Question: which of 12 films with (010) faces has an ionisation energy of 5.4 eV, within 0.1 eV? The ionisation energy is calculated with PBE in Quantum ESPRESSO 7.5, one candidate at a time.

The band gap of every candidate is known from earlier calculations and listed below.

| candidate | crystal structure | film | band gap (eV) |
|---|---|---|---|
| SrMgF4(010) | Cmc2_1 | 22.1 Å | 6.4 |
| LiSbSe2(010) | P2_1/m | 8.6 Å | 0.5 |
| Sc2TiSiO7(010) | Cm | 8.8 Å | 3.8 |
| Mg2TeS(010) | Cm | 6.5 Å | 2.4 |
| BiSb3Te4Se2(010) | Cm | 6.3 Å | 0.2 |
| MgZn4CdO6(010) | Cm | 5.0 Å | 1.8 |
| YSc2AlN4(010) | C2/m | 4.8 Å | 0.5 |
| Zn2Cd3Se3S2(010) | Cm | 6.2 Å | 1.7 |
| HfPbS3(010) | Pnma | 5.7 Å | 1.7 |
| Cd4Se3S(010) | Cm | 8.7 Å | 1.6 |
| AlGa2N3(010) | Imm2 | 4.8 Å | 1.3 |
| GaIn3Sb4(010) | Cm | 4.6 Å | 1.0 |

Since a larger band gap has mostly meant a higher ionisation energy for films with (010) faces in earlier results, the next candidate is picked by its band gap. Zn2Cd3Se3S2(010) comes first. Its ionisation energy is 5.8 eV. This is too high. The next candidate should have a smaller band gap. GaIn3Sb4(010), at 1.0 eV, gives 4.8 eV. The linear estimate from the last two results is a band gap of about 1.4 eV. The closest remaining candidate is AlGa2N3(010), at 1.3 eV: 5.4 eV. With this result the search has found its crystal, after three runs.